The question here is at which pressure the lattice parameter c of SrHfP2 (R-3m) reaches 20.67 Å, within 0.01 Å, and we answer it with revPBE calculations in SIESTA. Only the settings 0, 0.5, 1, 1.5 and 2 GPa are available for runs, so the search is limited to these.

The first run, at 1.5 GPa, gives 20.63 Å.

Our current value is too low. Physics points the way here: pressure usually shortens the lattice parameters. Following that, we moved to 1 GPa and obtained 20.67 Å.

This lies within the tolerance of the target, so the search ends here, after two runs.